The target is an in-plane stress of -11.8 GPa for W6Mo (Fmmm), within 1.0 GPa. We calculate with PBEsol in VASP to locate the biaxial strain in the (010) plane that gives it. Runs are available at -2, -1, +1 and +2 % and at no other setting.

A first calculation at +2 % gives 9.9 GPa. With the value too high, the study turns to the side that the physics favours, because more stretching needs more tensile stress. It runs +1 % and obtains 5.2 GPa. From the last two runs, a linear estimate puts the target at about -2.6 %. The run at -2 %, the nearest available setting, returns -12.1 GPa. This falls inside the tolerance, and no further run is needed.